This protocol describes a search through 10 crystals of space group I-43d for a density of 4.17 g/cm³, within 0.20 g/cm³. The candidates are calculated one by one with VASP at the PBEsol level. Before the search, the mean atomic mass of each candidate is available. The values are these:

```
candidate  mean atomic mass (u)
Y2C3                         43
La3Pt3As4                   130
In4Si3O12                    39
Sn                          119
La4Bi3                      169
La4As3                      111
Ge3As4                       74
Ge3P4                        49
La4Sb3                      132
Si3N4                        20
```

Previous results for crystals of space group I-43d suggest a rule we can use here: a higher mean atomic mass mostly comes with a higher density. We pick candidates accordingly. The first candidate is La4Sb3. Its density comes out as 6.98 g/cm³. The value exceeds the target. A candidate with a lower mean atomic mass is Ge3P4 (49 u), and its result is 4.13 g/cm³. This crystal is therefore the one we were looking for, and the search ends after two runs.